It is to be determined at which biaxial strain in the (001) plane the volume per atom of Na2HgO2 (I4/mmm) reaches 14.32 Å³, within 0.06 Å³. This is answered by calculations with PBEsol in Quantum ESPRESSO. Runs are possible at the following settings only: -4.5, -3, -1.5 and 0 %.

The initial setting is 0 %, for which the calculation gives 15.46 Å³.
Because stretching a crystal usually gives it more volume and the current value is too high, −1.5 % is chosen for the next run. It yields 15.06 Å³.
The last two runs are joined by a straight line, which meets the target at roughly −4.3 %. A run at −4.5 %, the nearest available setting, yields 14.29 Å³.
The search therefore ends, the target of 14.32 Å³ having been reached within the tolerance after three runs.

The runs are summarized in the following table in chronological order.

```
strain (%)  volume per atom (Å³)
0                          15.46
−1.5                       15.06
−4.5                       14.29
```